### Mean nearest-neighbour distance of crystals of space group Pm: search for a target value

Which of 13 crystals of space group Pm has a mean nearest-neighbour distance of 2.227 Å within 0.040 Å? Candidates are calculated one after the other with PBE in VASP. For all candidates the mean atomic mass is available in advance:

<table>
<tr><th>candidate</th><th>mean atomic mass (u)</th></tr>
<tr><td>Si3Ge3N8</td><td>29.6</td></tr>
<tr><td>Zn2SnPb</td><td>114.2</td></tr>
<tr><td>Co3PdSi3Ge</td><td>55.0</td></tr>
<tr><td>Lu2Y2N3F3</td><td>62.7</td></tr>
<tr><td>CrInH2O4</td><td>29.1</td></tr>
<tr><td>Co2Ni8PdPt</td><td>74.1</td></tr>
<tr><td>Y3Sc4AlN8</td><td>36.6</td></tr>
<tr><td>Ti3CoNi2Si2Ge</td><td>49.9</td></tr>
<tr><td>Cd8Te3Se2S3</td><td>96.0</td></tr>
<tr><td>ZrV3Si4</td><td>44.5</td></tr>
<tr><td>In3B5As8</td><td>62.4</td></tr>
<tr><td>NbV2CN2</td><td>39.1</td></tr>
<tr><td>LaYAl2O6</td><td>37.8</td></tr>
</table>

The selection uses a trend from earlier results for crystals of space group Pm: where the mean atomic mass is higher, the mean nearest-neighbour distance is mostly larger. Si3Ge3N8 is calculated first and gives 1.779 Å. Below target. Next is In3B5As8, with a higher mean atomic mass (62.4 u). Result: 2.146 Å. Fitting a straight line to the last two points, the target corresponds to a mean atomic mass near 69.6 u. Co2Ni8PdPt, at 74.1 u, is the nearest candidate left and yields 2.459 Å. A linear estimate from the last two results gives a mean atomic mass of roughly 65.4 u. The closest remaining candidate is Lu2Y2N3F3 (62.7 u), with a result of 2.229 Å. With this result the target of 2.227 Å is met. This is the crystal sought.